# Matching a wanted maximum zone-centre phonon frequency without LO shift within a set of crystals that contain tin

We look for a maximum zone-centre phonon frequency without LO shift of 283.0 cm⁻¹, within 30.0 cm⁻¹, among 13 crystals that contain tin. Each candidate is calculated separately. The method is PBEsol, the unnamed program.

Each candidate's mean atomic mass is known in advance. It is listed below.

```json
[
  {"candidate": "TiSnPb2O6", "structure": "P4/mmm", "mean atomic mass (u)": 67.7},
  {"candidate": "ZnCuAgSnS4", "structure": "I-4", "mean atomic mass (u)": 60.5},
  {"candidate": "NbGe2Sn", "structure": "Pmm2", "mean atomic mass (u)": 89.2},
  {"candidate": "MgSn2P2", "structure": "R-3m", "mean atomic mass (u)": 64.7},
  {"candidate": "VSnO4", "structure": "Pmn2_1", "mean atomic mass (u)": 38.9},
  {"candidate": "MnNiSn", "structure": "P6_3/mmc", "mean atomic mass (u)": 77.4},
  {"candidate": "InCuSn", "structure": "R-3m", "mean atomic mass (u)": 99.0},
  {"candidate": "Sn3P4", "structure": "P6_3/m", "mean atomic mass (u)": 68.6},
  {"candidate": "Al4SiSnO10", "structure": "Amm2", "mean atomic mass (u)": 25.9},
  {"candidate": "Ge3SnO8", "structure": "Pmmm", "mean atomic mass (u)": 38.7},
  {"candidate": "TlIr2Sn2", "structure": "P-3m1", "mean atomic mass (u)": 165.2},
  {"candidate": "MgSnAsP", "structure": "R3m", "mean atomic mass (u)": 62.2},
  {"candidate": "Si3Ge2SnC2", "structure": "P3m1", "mean atomic mass (u)": 46.5}
]
```

Earlier results hold a useful hint for crystals that contain tin. Those with a higher mean atomic mass tend to have a lower maximum zone-centre phonon frequency without LO shift. So the mean atomic mass guides the search.

We begin with Ge3SnO8 and obtain 836.1 cm⁻¹. This lies above the target. So we move to a higher mean atomic mass. InCuSn has 99.0 u and gives 159.6 cm⁻¹. Linear estimate puts the mean atomic mass at about 88.0 u, so NbGe2Sn (89.2 u) is next. It gives 282.9 cm⁻¹. This is the crystal we want. It took three runs to find it.